The question is which strain along [0001] under uniaxial stress gives Si9Ge (R3m) a mean nearest-neighbour distance of 2.364 Å, to within 0.001 Å. I answered it with Tersoff calculations in LAMMPS. Runs are only available at -1.6, -0.8, 0, +0.8 and +1.6 %.

First run at 0 %, result 2.356 Å. So far the result is too low. Because stretching a crystal usually moves its atoms apart, the setting moves to +1.6 %, which gives 2.364 Å. This is within the tolerance, and the search is done.